Out of 11 crystals that contain manganese, the goal is one with a degree of spin polarisation near the Fermi level of 30.81 %, within 1.00 %. Candidates are calculated one after another with WC in GPAW.

Previous calculations have already provided the volume per atom of all candidates, as shown here:

```
candidate	structure	volume per atom (Å³)
Mn3AlC	Pm-3m	10.7
TaMnN2	P-6m2	9.6
MnFe	CsCl type	10.8
MnGaPd2	Heusler	14.3
MnAu3	Cu3Au type	16.9
MnGaNi2	Heusler	11.8
Mn3GaC	Pm-3m	10.8
MnPtSn	half-Heusler	19.2
MnNi2Sb	Heusler	13.3
MnN	rock salt	8.4
RbMnSb	P4/nmm	30.4
```

For crystals that contain manganese, previous results suggest that the volume per atom and the degree of spin polarisation near the Fermi level tend to move in opposite directions. So a candidate with a larger volume per atom is likely to have a lower degree of spin polarisation near the Fermi level.

The first candidate is Mn3AlC, and its degree of spin polarisation near the Fermi level comes out at 36.66 %. Too high. A larger volume per atom should help, so MnNi2Sb is next, with a volume per atom of 13.3 Å³, and it gives 8.02 %. The result is below the target, so I moved to a crystal with a smaller volume per atom, namely MnFe (10.8 Å³). That gives 50.44 %. Fitting a straight line to the last two results gives a volume per atom of about 12.0 Å³. The remaining candidate closest to that is MnGaNi2 (11.8 Å³), and it comes out at 30.77 %. So this crystal is the one, found after four runs.